I looked for the strain along [100] under uniaxial stress at which TiMoSi4 (F222) has a uniaxial stress of −4.70 GPa, within 0.70 GPa. The runs used MACE-MPA-0 in MACE 0.3.16. We can only run it at -2, -1, +1 and +2 %.

At +2 %, the result was 5.70 GPa. The value is too high. From physics, more stretching needs more tensile stress. So the next run uses +1 %. The result is 2.97 GPa. From the last two runs, a linear estimate gives roughly −1.8 %. So I ran −2 %, the nearest setting. That gave −6.76 GPa. Drawing a straight line through the last two points gives about −1.4 %. The closest I could run was −1 %, which gave −3.24 GPa. Neither −2 % nor −1 % is within the tolerance, though −4.70 GPa lies between their results. They are neighbours, so nothing is left to try. The nearer one is −1 %, at −3.24 GPa. A linear estimate gives about −1.4 %.